Goal: find the biaxial strain in the (001) plane that brings the mean nearest-neighbour distance of Ti2Ta3NbC6 (Pm) to 2.225 Å within 0.001 Å, using SevenNet-l3i5 calculations in SevenNet. The settings open to me are 0, +0.75, +1.5 and +2.25 %. Nothing in between can be run.

Starting point: 0 %, with a result of 2.204 Å. The value so far is too low. Since stretching a crystal usually moves its atoms apart, I moved to +1.5 %, which gave 2.218 Å.

The straight line through the last two results meets the target at about +2.25 %. At +2.25 %, the closest setting, the result is 2.225 Å. That is within tolerance, so I stopped there.